The minimum direct gap of BN (P6_3/mmc) as we varied the strain along [11-20] under uniaxial stress

What we set out to find was the strain along [11-20] under uniaxial stress that brought the minimum direct gap of BN (P6_3/mmc) to 3.395 eV within 0.007 eV, using GFN1-xTB calculations in tblite 0.8.0. Only the settings -3, -2, -1 and 0 % are admissible for the calculations.

We opened with a run at 0 %. It returned 3.349 eV.

That first run, at the outermost setting, gave a value that was too low. Nothing lay past it, so we went the other way to -2 %, and the result was 3.415 eV.

Going by a straight line through the two latest results, the target sat at roughly -1.4 %. The closest setting on offer was -1 %, which came out at 3.378 eV.

We had bracketed 3.395 eV between the neighbouring settings -2 % and -1 %, but both results missed it by more than the tolerance. -1 % was the closer, with 3.378 eV. If we drew a straight line between the two, it met the target at around -1.5 %.